Among 15 crystals of space group C2/m, a crystal with a band gap of 3.61 eV, to within 0.20 eV, was sought. Candidates were calculated one after another with PBEsol, using VASP. The calculations used structures that had previously been relaxed with PBE. The following table gives the mean atomic mass of each candidate, which was known before the search began.

```
candidate      mean atomic mass (u)
Ga2O3                         37.49
LuAlO3                        49.99
In2Si2O7                      36.16
CrAl8W                        45.17
CsLuAg8Sb4                   118.42
ScGaO3                        32.54
MoP2                          52.63
LaLuSc2Al4O12                 35.19
Ni2Mo3                        81.05
AlGaS3                        38.58
Sr4NbSbO8                     49.51
CdSbS2Br                      75.64
RbLuAg8Sb4                   115.03
Sc3AlN4                       27.23
In2Ag3Sn2                    112.95
```

For crystals of space group C2/m, previous results indicated that the mean atomic mass and the band gap mostly moved in opposite directions, those with a higher mean atomic mass having a smaller band gap. This informed the selection.

For ScGaO3, the first candidate, the calculated band gap was 3.83 eV. The value lay above the target, so the search moved to a higher mean atomic mass. For Ga2O3, with 37.49 u, the calculation gave 1.93 eV. The value lay below the target, so the search moved to a lower mean atomic mass. For LaLuSc2Al4O12, with 35.19 u, the calculation gave 3.62 eV. This crystal satisfied the requirement of 3.61 eV, and the search closed after three runs.